At what thickness of a film with (010) faces does Zn4SeS3 (Cm) arrive at a minimum direct gap of 4.9 eV, give or take 0.1 eV? The search below answers this with PBE0@PBE calculations in GPAW. These calculations started from structures already relaxed with PBEsol. Runs are available at 3.8, 5.8, 7.7 and 9.6 Å and at no other settings.

To begin with, a run at 5.8 Å gives 4.5 eV.

That is too low, but a single run does not reveal which way to go, so a second run follows at 9.6 Å. It gives 4.3 eV.

The step took the value further from the target. Trying the other side, at 3.8 Å, gives 4.9 eV.

That falls inside the tolerance, which brings the search to a close.